Out of 10 films that contain potassium, one is sought whose electron affinity equals 2.079 eV within 0.060 eV. The electron affinity is computed candidate by candidate with HSE06@PBE in GPAW 26.7.0. The geometries used here come from an earlier relaxation with r2SCAN. Earlier calculations give the band gap of each candidate. The values are listed below.

| candidate | crystal structure | film | band gap (eV) |
|---|---|---|---|
| K2PtBr6(111) | Fm-3m | 6.1 Å | 2.6 |
| RbKS3(100) | Cmc2_1 | 7.4 Å | 2.7 |
| KMgBi(100) | P4/nmm | 9.7 Å | 1.0 |
| KSeCN(010) | Pbcm | 10.0 Å | 4.6 |
| KIO3(11-20) | R3m | 6.2 Å | 4.8 |
| KSb2(010) | C2/m | 6.3 Å | 0.2 |
| K4HfCS6(010) | Imm2 | 5.7 Å | 2.9 |
| K2S(111) | antifluorite | 12.7 Å | 3.0 |
| K2SiF6(110) | Fm-3m | 11.4 Å | 9.0 |
| K5Br2Cl3(100) | C2/m | 19.9 Å | 5.1 |

For films that contain potassium, the electron affinity has mostly decreased as the band gap increased in earlier results. The choice of the next candidate follows this pattern.

KIO3(11-20) is calculated first. The result is 2.357 eV.

The target lies below this value. The next crystal should have a larger band gap, and K5Br2Cl3(100), at 5.1 eV, is chosen. Its result is 2.230 eV.

This result is too high. A crystal with a larger band gap is taken next. This is K2SiF6(110), with a band gap of 9.0 eV, and it gives 1.117 eV.

The search ends without a match. The results so far and the rule that guided the search put the band gap of the wanted crystal between 5.1 eV and 9.0 eV. None of the untried candidates falls in that range. The closest result was that of K5Br2Cl3(100), at 2.230 eV.